## Matching a set band gap within crystals of space group P1

This section looks for a crystal among 10 crystals of space group P1 whose band gap is 2.636 eV, within 0.200 eV. Candidates are calculated one after another with vdW-DF-cx in SIESTA 5.4.2.

Listed below is the volume per atom of the candidates, as found in earlier calculations.

```
candidate     volume per atom (Å³)
H2SeO3                       10.53
AlInCu2SeS3                  20.81
Co2Ni2SiGe3                  12.93
ZrZn4Si2GeN8                 11.48
Si6PbC                       19.12
Na10In2Se3S5                 24.80
Zn4Si2GeSnN8                 11.47
HfZn4Si2GeN8                 11.44
H2SO3                        10.54
Ti2Br3Cl5                    26.52
```

Within crystals of space group P1, earlier results point to a smaller band gap for those with a larger volume per atom, in most cases. This serves as a guide in the search.

First in line is Zn4Si2GeSnN8, with a band gap of 1.944 eV. Too low. The search turns to H2SO3, whose volume per atom of 10.54 Å³ is smaller, and finds 5.061 eV. With the result too high, HfZn4Si2GeN8 follows, having a larger volume per atom of 11.44 Å³. It gives 2.582 eV. The search ends here, since this crystal meets the target of 2.636 eV.